**The pressure that gives GePb3S4 (P4/mmm) a chosen mean nearest-neighbour distance**

For GePb3S4 (P4/mmm), the mean nearest-neighbour distance depends on pressure. The aim is a value of 2.811 Å, within 0.002 Å. The calculations are done with PET-MAD-S 1.6 in UPET 0.3.1. The settings at which a calculation may be performed are restricted to 0, 1, 2 and 3 GPa.

A first calculation at 0 GPa gives 2.838 Å.

So far the result was too high. It is known that pressure usually brings the atoms closer together. That pointed to 2 GPa as the next setting. The run gave 2.812 Å. This result is within the tolerance. In total the search used two runs.